**Finding the biaxial strain in the (010) plane that gives CdHg3O4 (Pm) the right band gap**

At what biaxial strain in the (010) plane does CdHg3O4 (Pm) arrive at a band gap of 1.237 eV, give or take 0.010 eV? The search below answers this with HSEsol+SOC calculations in the unnamed code. The structures themselves were not optimized in this step but had already been relaxed with r2SCAN+D3(BJ). Runs are available at -2, -1, 0, +1 and +2 % and at no other settings.

The search begins at 0 %, where the result is 1.318 eV. Too high, then. With just one result there is no telling which way to turn, so the search tries −1 % next and obtains 1.390 eV. A linear estimate from the last two runs points to roughly +1.1 %, so the next run uses the nearest available setting, +1 %, and yields 1.243 eV. With that, the target of 1.237 eV is met within the tolerance, and three runs turned out to be enough.